Aim: find the biaxial strain in the (001) plane at which KGaSe2 (I-42d) has a band gap of 3.109 eV, within 0.010 eV. The runs use GLLB-SC in GPAW 26.7.0. The geometries used here come from an earlier relaxation with r2SCAN. Worth bearing in mind that runs are limited to 0, +0.8, +1.6 and +2.4 %.

We begin at +2.4 %, which gives 3.016 eV.

As the opening run used the end-most setting and the result was too low, the search can only go one way from here. +1.6 % gave 3.110 eV.

This meets the target of 3.109 eV to within the tolerance, and the search ends.

For the record, interpolation gives about +1.609 % as the setting for exactly 3.109 eV.